### How the biaxial strain in the (100) plane can bring Sr2MnFeO6 (P4/mmm) to a wanted in-plane stress

This part of the report searches for the biaxial strain in the (100) plane that gives Sr2MnFeO6 (P4/mmm) an in-plane stress of -5.6 GPa, within 0.5 GPa, based on calculations with PW91 in SIESTA 5.4.2. Only the settings -1.6, -0.8, +0.8 and +1.6 % were available for the runs.

Starting at +1.6 %, the calculation returns 4.9 GPa. Physics gives a clear hint here: more stretching needs more tensile stress. With the value too high, the next setting to try was +0.8 %, and it produced 2.5 GPa. According to a straight line through the last two points, the target lies at about -1.90 %. The nearest setting that can be used is -1.6 %, which gives -5.8 GPa. Since this result lies within the tolerance, the search was complete after three runs.